Using SevenNet-0+D3(BJ) in SevenNet, we search for the biaxial strain in the (001) plane at which the volume per atom of Li2AlGaO4 (C222_1) equals 11.138 Å³ within 0.020 Å³. Runs are possible only at -2, -1, 0, +1 and +2 %.

Starting at 0 % gives 10.902 Å³.
It is known that stretching a crystal usually gives it more volume. With the value too low, the next setting is +2 %, and it gives 11.146 Å³.
With 11.146 Å³ at +2 %, the target is met after two runs.